This section identifies a crystal among 12 crystals of space group C2/m whose band gap equals 0.86 eV within 0.09 eV. Each candidate is calculated in turn with LDA in CP2K 2026.2. Earlier calculations give the following values of formation energy for the candidates.

| candidate | formation energy (eV/atom) |
|---|---|
| ScAl2Ga2N5 | -1.237 |
| GaCuI4 | -0.625 |
| Bi4Te3S3 | -0.246 |
| Mg5ZnSe6 | -1.069 |
| SnSeS | -0.401 |
| Ca2Si2Te3S3 | -0.854 |
| Ga4GeO8 | -2.086 |
| YAl2InN4 | -1.215 |
| MgAs2O6 | -1.558 |
| ZnSn2O3 | -1.359 |
| YSc6InN8 | -2.031 |
| Sc2AlInN4 | -1.520 |

The choice of candidates follows a trend seen in earlier results for crystals of space group C2/m. In these, a higher formation energy usually comes with a smaller band gap.

For Bi4Te3S3, the first candidate, the calculation gives 0.00 eV. This is too low, so we turn to a crystal with a lower formation energy: GaCuI4, with a formation energy of -0.625 eV/atom, gives 0.00 eV. To bring the value up, we move to ScAl2Ga2N5, which has a lower formation energy (-1.237 eV/atom). Its result is 2.03 eV. A linear estimate from the last two results places the target near a formation energy of -0.884 eV/atom. The nearest remaining candidate, Ca2Si2Te3S3 with -0.854 eV/atom, yields 0.00 eV. A straight line through the last two results puts the target at a formation energy of about -1.016 eV/atom. Of the remaining candidates, Mg5ZnSe6 comes closest (-1.069 eV/atom) and gives 0.84 eV. The value matches the target of 0.86 eV within the tolerance, so this crystal ends the search after five runs.